**A target bulk modulus among crystals that contain silver**

Among 9 crystals that contain silver, I searched for one whose bulk modulus is 83.68 GPa to within 5.00 GPa. Each candidate was calculated separately with PET-OMat-S in UPET. Earlier calculations provide the formation energy for all candidates. I list them here.

```
candidate           formation energy (eV/atom)
AgAu2Pt3 (C2)                           0.0163
Ca2GaAgSe4 (I-42m)                     -1.0822
Y2MgNiAg (Cmmm)                        -0.3711
MgAg2SiTe4 (I-4)                       -0.2874
Li2NiAg4Pt (R-3m)                      -0.1066
AgIrWMo (Pmm2)                          0.1980
Co3Ag3Sn2 (Pmm2)                        0.2306
Cu3Ag (Pmmn)                            0.0816
ZnAg2GeTe4 (I-4)                       -0.1968
```

Earlier results for crystals that contain silver show that those with a higher formation energy mostly have a higher bulk modulus. I use this to guide the choice.

1. Starting candidate: MgAg2SiTe4, result 38.62 GPa.
2. The result is below the target. Next came AgAu2Pt3, with a higher formation energy of 0.0163 eV/atom, which gave 173.77 GPa.
3. A straight line through the last two results puts the target at a formation energy of about -0.1861 eV/atom. Of the remaining candidates, ZnAg2GeTe4 comes nearest (-0.1968 eV/atom), and it gave 39.95 GPa.
4. Linear estimate: formation energy of about -0.1272 eV/atom. Nearest remaining candidate: Li2NiAg4Pt, -0.1066 eV/atom. Result: 88.36 GPa.

That matches the target of 83.68 GPa within the tolerance, so this is the crystal I was after.